Which of 10 crystals that contain hafnium has a bulk modulus of 166.00 GPa, within 6.00 GPa? We calculate the bulk modulus with PET-OMat-S in UPET 0.3.1, one candidate at a time.

The table lists the formation energy of every candidate, taken from earlier calculations.

```
candidate,structure,formation energy (eV/atom)
ZrHfMo4N6,R3,-0.79
HfTa2Si6,C222,-0.45
Zr2Hf4C5N,Pm,-1.16
HfFe2MoSb2,R3m,-0.25
Hf3Ga3Mo2,P6_3/mcm,-0.39
HfMoN2,P-3m1,-0.89
Hf3Ta5N8,Pmm2,-1.36
HfVN2,P-6,-1.24
HfTi5C3N3,Pm,-1.36
Hf2Ti2N3,R3m,-1.48
```

Earlier results for crystals that contain hafnium show that those with a higher formation energy mostly have a lower bulk modulus. We use this to guide the choice. Our first choice, Hf3Ta5N8, yields 318.49 GPa. We need a lower value, so we choose HfFe2MoSb2, with a higher formation energy of -0.25 eV/atom. Its result is 139.67 GPa. A straight line through the last two results puts the target at a formation energy of about -0.41 eV/atom. Of the candidates left, Hf3Ga3Mo2 comes nearest (-0.39 eV/atom), and it gives 142.26 GPa. The value is too low. Next comes ZrHfMo4N6, whose formation energy of -0.79 eV/atom is lower, and it gives 290.81 GPa. Joining the last two results with a straight line, we expect the target near a formation energy of -0.45 eV/atom. The nearest candidate left is HfTa2Si6, with -0.45 eV/atom. It yields 166.67 GPa. This is the crystal we are looking for, so the search stops here.